Target: a volume per atom of 28.72 Å³, within 0.70 Å³, among 13 crystals of space group I4/mmm. Each candidate is calculated separately with rVV10 in VASP.

For all candidates the mean atomic mass is available in advance, as listed below.

| candidate | mean atomic mass (u) |
|---|---|
| Tl4BiSb3 | 173.97 |
| Hf2CS2 | 86.62 |
| Al2Mo | 49.97 |
| ZnPb2Br6 | 106.58 |
| Al2Cu | 39.17 |
| Al2Ru | 51.68 |
| InCo2Ni | 72.84 |
| TiAl3 | 32.20 |
| Ti2CS2 | 34.37 |
| ZnPb2F6 | 65.97 |
| LaNi2Si2 | 62.49 |
| PbSe | 143.09 |
| Sn | 118.71 |

In earlier results for crystals of space group I4/mmm, mean atomic mass and volume per atom mostly rise together, with a higher mean atomic mass corresponding to a larger volume per atom. Candidates are chosen accordingly.

Run 1: Tl4BiSb3, volume per atom 31.77 Å³. Too high. Moving to a lower mean atomic mass, PbSe (143.09 u) is calculated next and gives 30.58 Å³. A straight line through the last two results puts the target at a mean atomic mass of about 94.82 u. Of the remaining candidates, Hf2CS2 comes nearest (86.62 u). It gives 20.73 Å³. From the last two results, a linear estimate places the target at a mean atomic mass of about 132.43 u. The candidate nearest to this is Sn, with a mean atomic mass of 118.71 u. It gives 28.97 Å³. This is within the tolerance of the target, so this crystal is the one sought.